This search looked for the biaxial strain in the (111) plane that brought the strain normal to the plane of ZnCu (CsCl type) to -0.697 %, with a tolerance of 0.070 %, using PET-OMAD-S in UPET. The set of settings at which runs could be made was restricted to -1.5, -0.75, +0.75 and +1.5 %.

The search began at +0.75 %, which gave -0.356 %. The run left the value too high. As a crystal that is stretched in a plane usually gets thinner across it, the setting was moved to +1.5 %, and the result was -0.675 %. The result lay close enough to the target of -0.697 %, so the search stopped here.